Question: at which pressure does the lattice parameter b of VSe (Cmcm) reach 5.96 Å, within 0.01 Å? We answer this with PBEsol calculations in VASP 6.6.1. Runs can be done at 0, 2, 4 and 8 GPa and nowhere else. Any answer has to come from one of these settings.

Run 1 is at 4 GPa and gives 5.79 Å. The last result is too low. The relevant physics is that pressure usually shortens the lattice parameters. 0 GPa lies on the side this suggests. Its result is 5.96 Å. This value is close enough to the target of 5.96 Å. The search took two runs.